At which biaxial strain in the (0001) plane does the strain normal to the plane of SiGe2Sn (P31m) come to −1.810 %, within 0.200 %? This is answered by GFN1-xTB calculations carried out in tblite. Only -3, -1.5, +1.5 and +3 % are supported as settings for new runs.

A first run is made at +1.5 %, giving −1.018 %.

It is known that a crystal that is stretched in a plane usually gets thinner across it. With the current value too high, +3 % was therefore chosen next, and −1.842 % was obtained.

Since the target is reached within the tolerance, the search is complete.